## A chosen maximum zone-centre phonon frequency without LO shift sought among crystals of space group Amm2

The question was which of 11 crystals of space group Amm2 has a maximum zone-centre phonon frequency without LO shift of 112 cm⁻¹, within 20 cm⁻¹. The maximum zone-centre phonon frequency without LO shift was calculated with PET-OMat-S in UPET, for one candidate at a time. The following table lists the mean atomic mass of each candidate, as already known:

| candidate | mean atomic mass (u) |
|---|---|
| Fe6CoPd | 63 |
| Au4SiPbAs2P2 | 123 |
| Sn2Pb6Te5Se3 | 147 |
| Mn2Fe5Co | 56 |
| VWB2 | 64 |
| In3Cu2Sn | 98 |
| GeSnO3 | 48 |
| Fe4CoNi2Pd | 63 |
| Mg7PbTe2Se6 | 69 |
| ZrNbCu2 | 78 |
| Cu2AgSn | 88 |

For crystals of space group Amm2, a higher mean atomic mass has been found in earlier results to go mostly with a lower maximum zone-centre phonon frequency without LO shift. The choice was guided by this.

The first calculation was done for Fe6CoPd and gave a maximum zone-centre phonon frequency without LO shift of 295 cm⁻¹.

The result exceeded the target, and Cu2AgSn, whose mean atomic mass was 88 u, was chosen for its higher mean atomic mass. It gave 190 cm⁻¹.

A straight line through the last two results puts the target at a mean atomic mass of about 107 u. Of the candidates left, In3Cu2Sn comes nearest (98 u), and it gave 166 cm⁻¹.

By a linear estimate through the last two results, the target lies at a mean atomic mass of about 120 u. Among the remaining candidates, Au4SiPbAs2P2 is closest, at 123 u, and gave 384 cm⁻¹.

Against the rule of thumb, Au4SiPbAs2P2 took the result further from the target. Evidently the mean atomic mass is not the only thing that matters, and the search went on. To bring the result down, Sn2Pb6Te5Se3 was taken next, as its mean atomic mass of 147 u is higher. It gave 125 cm⁻¹.

The target of 112 cm⁻¹ is met within the tolerance, so this crystal is the one that was sought.